**Search among crystals of space group R-3m for a given mean nearest-neighbour distance**

We seek, among 9 crystals of space group R-3m, one whose mean nearest-neighbour distance is 2.073 Å within 0.030 Å, calculating the mean nearest-neighbour distance of one candidate at a time with MACE-MPA-0 in MACE. Already available for all candidates is the mean atomic mass:

| candidate | mean atomic mass (u) |
|---|---|
| Sc4InN5 | 36.47 |
| Sr3V2O8 | 37.90 |
| Al2RuB6 | 24.43 |
| Ag2PSe | 81.42 |
| Mo3Sb2 | 106.27 |
| CoPdRu2Si8 | 49.35 |
| MnCoNi6 | 58.25 |
| MoSn3S8 | 59.05 |
| B6P | 13.69 |

In earlier results for crystals of space group R-3m, the mean nearest-neighbour distance is mostly larger where the mean atomic mass is higher. This is used to select among the candidates.

Run 1, MnCoNi6: 2.430 Å. The result exceeds the target. Next: Sc4InN5, whose mean atomic mass is lower (36.47 u). Result: 2.267 Å. Too high. Next candidate, lower in mean atomic mass: Al2RuB6 (24.43 u), with 1.917 Å. Result: no crystal found. From the results so far and the rule that guided the search, the wanted crystal should have a mean atomic mass between 24.43 u and 36.47 u. No untried candidate lies in this interval. Closest result: Al2RuB6, with 1.917 Å.